# Solution: a crystal among crystals of space group Immm that contain nitrogen with a set Debye temperature

We search 11 crystals of space group Immm that contain nitrogen for a Debye temperature of 729.4 K, allowing 10.0 K. The candidates are calculated one after another with PET-MAD-S 1.6, using UPET 0.3.1. From earlier calculations we know the volume per atom of each candidate. These values are collected below.

```
candidate	volume per atom (Å³)
Sc2InN3	11.768
Y2InN3	13.994
Ga2InN3	10.490
Y2Sc3N5	12.729
Hf2VCN2	10.996
ZrTi2N3	10.483
Ti4VN5	9.354
ScTi2N3	10.083
Sc3In2N5	11.797
Ti3V2N5	9.172
Zr4Hf3N7	11.943
```

Among crystals of space group Immm that contain nitrogen, a larger volume per atom mostly goes with a lower Debye temperature, according to earlier results. We use this to choose the next candidate.

The search starts with Hf2VCN2, which gives 522.0 K. Too low. A smaller volume per atom should help, so the next candidate is Ti3V2N5, with a volume per atom of 9.172 Å³. It gives 760.0 K. From a straight line through the two latest results, we expect the target near a volume per atom of 9.407 Å³. The nearest remaining candidate is Ti4VN5, with 9.354 Å³, which gives 807.6 K. For Ti4VN5, the value went the wrong way, contrary to the rule of thumb. The volume per atom clearly does not decide everything, and we go on. Since the value is too high, we choose ZrTi2N3, whose volume per atom is larger, at 10.483 Å³. Its result is 734.5 K. This is the crystal we were looking for, so the search ends here.